We search 11 crystals that contain nitrogen for one with an effective hole mass of 0.30 mₑ, within 0.06 mₑ. One candidate at a time is calculated with LAK in VASP. The following table gives the minimum direct gap of the candidates, taken from earlier calculations.

| candidate | structure | minimum direct gap (eV) |
|---|---|---|
| AlIn3N4 | Pm | 1.0 |
| Al2In3BN6 | P3m1 | 1.2 |
| YAl2GaN4 | Cm | 3.4 |
| GaInN2 | P-4m2 | 0.8 |
| Sc3AlN4 | P-43m | 3.0 |
| AlGaIn4N6 | P3 | 1.0 |
| YGaN2 | R-3m | 2.5 |
| Y2Sc2InN5 | R-3m | 1.9 |
| Al6P5N | P31m | 2.5 |
| YGaN2 | P-4m2 | 2.3 |
| KTeCN | Pbcm | 3.3 |

Among crystals that contain nitrogen, a larger minimum direct gap mostly goes with a larger effective hole mass, as earlier results show. We use this to choose among the candidates.

The first calculation is for Sc3AlN4 and gives 1.99 mₑ.

Too high. Following the rule of thumb, we pick AlIn3N4, with a smaller minimum direct gap of 1.0 eV. The result is 0.33 mₑ.

No further crystals need to be checked, because this result is within the tolerance. This crystal is the one that was looked for.